### Searching crystals that contain indium for a wanted minimum direct gap

Question: which of 13 crystals that contain indium reaches a minimum direct gap of 3.69 eV, to within 0.10 eV? Candidates are run one after another with r2SCAN in the unnamed plane-wave code. The structures used here come from an earlier relaxation with PBE.

The candidates and their known values of mean atomic mass are listed below.

```
candidate          mean atomic mass (u)
Al3In2BN6 (Cm)                     33.8
LiInTl2F6 (Fm-3m)                  64.5
Sc2GaInO6 (Cm)                     37.0
Ga4InAs5 (R3m)                     76.8
AlGa2In3As6 (Cm)                   80.0
Ga2InN3 (P6_3mc)                   49.4
AlGa2In3P6 (Cm)                    58.1
AlGa2In3N6 (Cm)                    49.6
Y3InN4 (R-3m)                      54.7
ScAlIn2N4 (Cm)                     44.7
Ga5InAs3P3 (P31m)                  65.1
GaIn5P6 (Cm)                       69.1
AlGaIn5N7 (R3m)                    54.9
```

In earlier results for crystals that contain indium, the ones with a higher mean atomic mass have mostly had a smaller minimum direct gap. We use this to pick the next candidate. The search begins with GaIn5P6, at 0.97 eV. The result is below the target, so the next candidate should have a lower mean atomic mass. Sc2GaInO6, with 37.0 u, comes out at 3.74 eV. This is the crystal the search was after, found after two runs.